**Finding the biaxial strain in the (100) plane that gives La2FeCoSi2 (P-4m2) a set mean nearest-neighbour distance**

Using PBE in the unnamed plane-wave code, we searched for the biaxial strain in the (100) plane giving a mean nearest-neighbour distance of 2.543 Å for La2FeCoSi2 (P-4m2), to within 0.001 Å. Only the settings -1.5, -1, -0.5 and 0 % were accessible to the calculations.

The search began at -1 %, with a result of 2.550 Å.

The result so far was too high. It is known that stretching a crystal usually moves its atoms apart, so -1.5 % was chosen next and gave 2.543 Å.

It was within the tolerance, so the search stopped there.